Screening crystals that contain sodium for a target band gap

We are given 10 crystals that contain sodium and need one with a band gap of 6.559 eV, to within 0.200 eV. Candidates are calculated one by one using HSE06@PBE in GPAW 26.7.0. All geometries come from an earlier relaxation with r2SCAN.

We start from the mean atomic mass, which is known for all candidates:

| candidate | mean atomic mass (u) |
|---|---|
| Na3TaO8 (I-42m) | 31.49 |
| Na2MoO4 (spinel) | 29.42 |
| NaCl (rock salt) | 29.22 |
| CsNaSe (half-Heusler) | 78.29 |
| NaMoO3F (P2_1/m) | 30.99 |
| NaLuSeS (I4_1md) | 77.25 |
| K3NaSe2O6 (P-3) | 32.85 |
| Na5LiC6 (Imm2) | 16.16 |
| NaPF6 (Fm-3m) | 20.99 |
| NaLiY2Te4 (Cm) | 89.77 |

Earlier results for crystals that contain sodium show that those with a higher mean atomic mass mostly have a smaller band gap. This guides the choice of the next candidate. Starting with NaLuSeS, the calculation gives a band gap of 2.914 eV. To bring the value up, the next candidate has a lower mean atomic mass: K3NaSe2O6 (32.85 u). It returns 5.811 eV. Next, a linear estimate gives a mean atomic mass of about 21.39 u, and NaPF6, with 20.99 u, is the closest candidate left. It gives 9.814 eV. Drawing a straight line through the last two points suggests a mean atomic mass of roughly 30.63 u. We take NaMoO3F, with 30.99 u, and obtain 5.117 eV. A straight line through the last two results puts the target at a mean atomic mass of about 27.92 u. Of the remaining candidates, NaCl (29.22 u) comes nearest and gives 6.497 eV. With this crystal the search ends after five runs.